Which of 9 crystals of two elements has a minimum direct gap of 4.193 eV, to within 0.070 eV? Calculations with mTASK in VASP 6.6.1, one candidate at a time, answer this. Before these calculations, all structures had been relaxed using r2SCAN+D3(BJ). The table below gives the mean atomic mass of each candidate, which is already known.

| candidate | structure | mean atomic mass (u) |
|---|---|---|
| BSe | P-3m1 | 44.89 |
| HfSe2 | CdI2 type | 112.14 |
| SiF4 | C2/c | 20.82 |
| BS | P-3m1 | 21.44 |
| Te2C | Pnma | 89.07 |
| CS2 | Pnma | 25.38 |
| BS | R-3m | 21.44 |
| BSe | R-3m | 44.89 |
| BTe | P-3m1 | 69.20 |

Previous results for crystals of two elements point to a trend: a higher mean atomic mass mostly comes with a smaller minimum direct gap. The search follows this trend.

We start with BSe (P-3m1), which gives 3.873 eV. The result is too low. Choosing a lower mean atomic mass, we take CS2, whose mean atomic mass is 25.38 u, and get 4.157 eV. The result meets the target of 4.193 eV, so this is the crystal we wanted.